Which of 11 point defects in crystals that contain molybdenum has a change in volume per atom of -1.56 %, within 0.10 %? We calculate the change in volume per atom one candidate at a time with r2SCAN+D3(BJ) in VASP 6.6.1. From earlier calculations, the candidates have the following values of distance to the site's neighbours.

```
candidate	crystal structure	defect	mean distance to neighbours (Å)
MoSe2	P6_3/mmc	W-doped, cell of 24 atoms	2.5261
Mo4Se7S	P3m1	W-doped, cell of 36 atoms	2.5229
VMoTe3Se	P3m1	P-doped, cell of 24 atoms	2.3761
TiMoSe2S2	P3m1	25% As	2.5126
W3MoTe4Se4	Pm	25% Br	2.6093
W2Mo2Te3S5	P3m1	Bi-doped, cell of 36 atoms	2.9143
NbWMo2Se8	P-6m2	Bi-doped, cell of 36 atoms	2.8607
WMoTeSe3	P3m1	Nb-doped, cell of 24 atoms	2.6525
Mo2SeS3	P-3m1	Bi-doped, cell of 36 atoms	2.8885
W3MoSe6S2	P3m1	16.7% Br	2.6517
Mo4Se5S3	P3m1	6.67% P	2.4184
```

Since earlier results for point defects in crystals that contain molybdenum mostly pair a larger distance to the site's neighbours with a larger change in volume per atom, we choose candidates accordingly. We start with Nb-doped WMoTeSe3, which gives 0.62 %. The result is above the target. Next is P-doped VMoTe3Se, with a smaller distance to the site's neighbours of 2.3761 Å, giving -2.07 %. By a linear estimate the target lies at a distance to the site's neighbours of about 2.4285 Å. Mo4Se5S3 with 6.67% P (2.4184 Å) is the nearest candidate left and gives -1.26 %. After three runs, the search ends without a match. The results so far, together with the rule guiding the search, place the wanted distance to the site's neighbours between 2.3761 Å and 2.4184 Å, but none of the untried candidates falls in that range. The closest result was that of Mo4Se5S3 with 6.67% P, at -1.26 %.